Target: minimum direct gap of GeS (GeS type) equal to 1.41 eV, within 0.01 eV. The biaxial strain in the plane normal to [001] needed is found from PBE+D3(BJ) calculations in the unnamed code. The available settings are limited to -1.84, 0, +0.18 and +1.69 %.

The search begins at +0.18 %, which gives 1.25 eV.

Too low, but one run does not show which way to go. At +1.69 %, 1.18 eV is obtained.

The last step went the wrong way, so 0 %, on the other side, is tried next. It gives 1.26 eV.

The last step went the right way but not far enough, so −1.84 % is tried next. It gives 1.40 eV.

The value is within the tolerance, and the search was stopped here, after four runs.